### Setting the density of Al3InO6 (Cm) through the choice of biaxial strain in the (100) plane

For Al3InO6 (Cm), the biaxial strain in the (100) plane giving a density of 4.616 g/cm³ within 0.006 g/cm³ is located with PBEsol calculations in VASP. Calculations are available only at -2.25, -1.5, -0.75 and 0 %.

We start at -0.75 %, which gives 4.603 g/cm³. The result is too low. It is known that stretching a crystal usually lowers its density, which points to -2.25 %. The run at -2.25 % gives 4.664 g/cm³. The results at -2.25 % and -0.75 % bracket the target. A run at -1.5 %, between the two, gives 4.633 g/cm³. Between the neighbouring settings -1.5 % and -0.75 % the result passes the target of 4.616 g/cm³, yet neither run is within tolerance. The nearest result is 4.603 g/cm³, from -0.75 %. Interpolating linearly gives about -1.07 % for the target.